Target: a shear modulus of 128.45 GPa for TiOs (CsCl type), within 2.00 GPa. I vary the share of Os replaced by Ru and calculate with PBEsol, using VASP. I have no settings other than 0, 33.3, 66.7 and 100 % to work with.

The first run, at 0 %, gives 143.01 GPa.

I started at one end of the available settings and the value was too high. Every remaining setting lies on one side. With 66.7 % the value is 123.32 GPa.

The target lies between the results at 0 % and 66.7 %, so I try 33.3 %. It gives 132.58 GPa.

There is no setting to report. The target sits between the results for the adjacent settings 33.3 % and 66.7 %, and neither is close enough. Of the two, 33.3 % is closer (132.58 GPa). On a straight line between them, 128.45 GPa corresponds to about 48 %.